An electron affinity of 6.44 eV, within 0.10 eV, is to be found among 10 single layers that contain sulfur. Calculations with PBEsol in Quantum ESPRESSO 7.5 are carried out for one candidate at a time. The structures used here had previously been relaxed with PBE.

Values of the band gap are available from earlier calculations for all candidates and are summarised in the following table.

| candidate | band gap (eV) |
|---|---|
| PtSnS4 | 1.19 |
| Hf6TeSe10S | 0.49 |
| CuInS2 | 1.07 |
| WMoTe2S2 | 1.27 |
| WS2 | 1.81 |
| ZrSnS4 | 0.23 |
| Hf3Se5S | 0.68 |
| HfSnS4 | 0.28 |
| Ti2SeS3 | 0.42 |
| TiSnS4 | 0.00 |

For single layers that contain sulfur, a larger band gap has mostly been found to go with a smaller electron affinity in earlier results, and the choice of the next candidate is guided accordingly.

A value of 4.63 eV results for CuInS2, the first candidate. This result is too low, so a crystal with a smaller band gap is taken next: TiSnS4, with a band gap of 0.00 eV. It gives 6.39 eV. The result lies within the tolerance of the target, so this is the crystal that was looked for, and the search is concluded after two runs.